## Finding the strain along [001] under uniaxial stress that gives CaSe2 (I4/mmm) a target volume per atom

For CaSe2 (I4/mmm), we look for the strain along [001] under uniaxial stress at which the volume per atom comes to 25.586 Å³ within 0.050 Å³. All runs use PBE+D3(BJ) and are done in the unnamed plane-wave code. Runs can be done at 0, +1, +2 and +3 %, but not at any setting in between or beyond.

A first calculation at +2 % yields 25.683 Å³. So far the value is too high. Since stretching a crystal usually gives it more volume, the next setting to try is +1 %, which gives 25.427 Å³. None of the available settings works. The target of 25.586 Å³ falls between the results for the neighbours +1 % and +2 %, and both miss by more than the tolerance. Of the two, +2 % comes closest with 25.683 Å³. A straight line between the results suggests about +1.6 %.